For Al2GaAs3 (I-4m2), we search for the thickness of a film with (100) faces that gives an ionisation energy of 5.52 eV within 0.02 eV, using PBEsol in GPAW. The data set contains runs at 4, 6, 8 and 10 Å only.

We start at 8 Å and obtain 5.26 eV. Since the value is too low and one run gives no direction, the next run goes to 4 Å. It returns 5.53 eV. This value falls within the tolerance of the target, so the search ends here after two runs.